Search over share of Al replaced by Ga for a target Young's modulus in MgAl2O4 (spinel)

The aim here is to find the share of Al replaced by Ga at which MgAl2O4 (spinel) has a Young's modulus of 188.87 GPa, within 2.00 GPa. The Young's modulus was calculated with SevenNet-l3i5 in SevenNet 0.13.0. The setting can take only the values 0, 25, 50, 75 and 100 %, and no other values were available for the calculations.

The first run, at 0 %, gives 241.95 GPa. Because the first run was made at an extreme setting and its value came out too high, the search can move in one direction only. With 50 %, the result is 210.88 GPa.

Fitting a straight line to the last two points gives an estimate of about 85 %. The next run is at the nearest available setting, 75 %, and gives 196.43 GPa. This moved toward the target but fell short of it. Going further, to 100 %, gives 184.32 GPa. No available setting meets the tolerance. The results for 75 % and 100 %, which are neighbours, bracket the target of 188.87 GPa, and of the two, 100 % comes closest with 184.32 GPa. Linear interpolation puts the target at about 91 %.